Runs with r2SCAN in VASP are used to find a crystal with a reflectance at 589 nm of 21 %, within 1 %. There are 13 crystals that contain scandium to choose from, and they are calculated one at a time. Earlier calculations give the minimum direct gap for every candidate. They are listed below.

| candidate | minimum direct gap (eV) |
|---|---|
| ScInAg2S4 (P2/m) | 1.8 |
| ScB3N4 (P-43m) | 4.0 |
| ScAg2AsS4 (P2/m) | 0.9 |
| Sc2TaNbO8 (P2) | 4.2 |
| LaScAl2O6 (P-3m1) | 4.3 |
| La2ScAlO6 (R-3) | 5.0 |
| ScCuS2 (P-4m2) | 2.0 |
| LuScC3N6 (Cm) | 2.6 |
| ScAg2BiS4 (P2/m) | 1.6 |
| ScTaSn2O6 (Fm-3m) | 2.2 |
| ScN (zinc blende) | 2.8 |
| ScAg2SbS4 (P2/m) | 1.3 |
| Sc2Ge2O7 (C2/m) | 5.1 |

Within crystals that contain scandium, the reflectance at 589 nm is mostly lower where the minimum direct gap is larger. This rule from earlier results directs the search.

The first candidate is ScAg2SbS4. Its reflectance at 589 nm comes out as 43 %. The result is too high. So the search turns to a larger minimum direct gap. The choice is ScB3N4, at 4.0 eV. Its result is 19 %. This is below the target. The next crystal is ScN, whose minimum direct gap of 2.8 eV is smaller. It gives 21 %. This is within the tolerance. This crystal is the one sought.